Finding a crystal with a target volume per atom among crystals that contain manganese

We search 10 crystals that contain manganese for a volume per atom of 29.48 Å³, allowing 0.70 Å³. The volume per atom of each candidate is computed separately with PBE in VASP. The following table gives the known mean atomic mass for all candidates.

\begin{tabular}{lrr}
\hline
candidate & structure & mean atomic mass (u) \\
\hline
MnRh2Sn & Heusler & 94.9 \\
Ti2MnOs & Heusler & 85.2 \\
Dy2MnZn3Cu6 & P2/m & 79.8 \\
Nd2Mn3Al9 & Cmcm & 49.7 \\
MnFeCo2 & Cmm2 & 57.2 \\
LiMn2Se4 & spinel & 61.8 \\
Mn2FeMo3B & Fd-3m & 66.3 \\
BaMnPbBi & Imm2 & 152.1 \\
HoMn4In4Sn2 & I-42m & 98.3 \\
MnAl5Cu4 & Imma & 44.4 \\
\hline
\end{tabular}

The choice is guided by earlier results for crystals that contain manganese: where the mean atomic mass is higher, the volume per atom is mostly larger as well. We begin with Nd2Mn3Al9, which gives 17.61 Å³. Since the value is below the target, we turn to HoMn4In4Sn2, with a higher mean atomic mass of 98.3 u. It returns 21.05 Å³. The value is short of the target, so we pick BaMnPbBi, whose mean atomic mass is higher at 152.1 u. The calculation gives 33.02 Å³. Status: no match found. The rule guiding the search, together with the results so far, puts the required mean atomic mass between 98.3 u and 152.1 u. None of the candidates not yet computed lies there. Closest result: BaMnPbBi, with 33.02 Å³.